## Finding the biaxial strain in the (001) plane that gives CaSiO3 (cubic perovskite) its desired volume per atom

The aim here is to find the biaxial strain in the (001) plane at which CaSiO3 (cubic perovskite) attains a volume per atom of 8.835 Å³, to within 0.010 Å³. The answer comes from calculations with PBEsol, run in ABINIT. Within this study, a crystal can be computed at -2.25, -1.5, -0.75 and 0 % only.

Starting at 0 % gives a value of 9.073 Å³.

It is well established that stretching a crystal usually gives it more volume. As the current result was too high, the setting -0.75 % was the sensible next choice, and it returned 8.994 Å³.

A linear estimate from the two most recent results points to roughly -2.26 %. The closest setting that can be used is -2.25 %, and it yields 8.842 Å³.

This meets the target within the tolerance, and three runs were needed in all.